**A wanted minimum direct gap and where to find it among crystals of three elements**

Using vdW-DF-cx in VASP, we calculate the minimum direct gap of 11 crystals of three elements one at a time until we find one that reaches 4.359 eV within 0.200 eV. Before starting, we list the volume per atom of each candidate, which is known from earlier calculations.

```
candidate  structure  volume per atom (Å³)
ScAuO2          R-3m                  13.7
ZrSeS           P3m1                  23.3
ZnPbS2          P3m1                  25.6
Li2HCl          R-3m                  13.3
GeSb2Se4         R3m                  25.3
ScAuSe2         R-3m                  25.4
InSbSe3          R3m                  25.8
ZrHfO4         P-4m2                  11.0
Zn5TeS4          R3m                  21.1
Mo2SeS3         P3m1                  18.2
SnSeS           P3m1                  24.2
```

Our choice is guided by earlier results for crystals of three elements, in which a larger volume per atom mostly went along with a smaller minimum direct gap.

The search opens with Li2HCl, whose calculated minimum direct gap is 4.114 eV.

Since the value is too low, the search turns to a smaller volume per atom, choosing ZrHfO4 (11.0 Å³). It gives 4.345 eV.

With this result inside the tolerance, we have found the crystal we were looking for.